This search looks for the share of Fe replaced by Co at which VFe3N (P4/mmm) reaches a mean nearest-neighbour distance of 2.007 Å, within 0.001 Å. I ran the calculations with MACE-MPA-0 in MACE. In this setup, runs are possible only at 0, 33.3, 66.7, 83.3 and 100 %.

I started at 0 % and obtained 2.046 Å. I started at the end of the available range and got a value that was too high. That leaves only the settings on one side, and I continued with 33.3 %, which gave 2.032 Å. From a straight line through the last two runs I expected the target near 93 %. The run at 100 %, the nearest setting, gave 2.004 Å. The target lies between the results at 33.3 % and 100 %, so I ran 83.3 % next. It gave 2.007 Å. The result lies within the tolerance of the target, so no further runs are needed.

All of the runs above are summarized in the following table, in chronological order.

```
share replaced (%)  mean nearest-neighbour distance (Å)
0                                                 2.046
33.3                                              2.032
100                                               2.004
83.3                                              2.007
```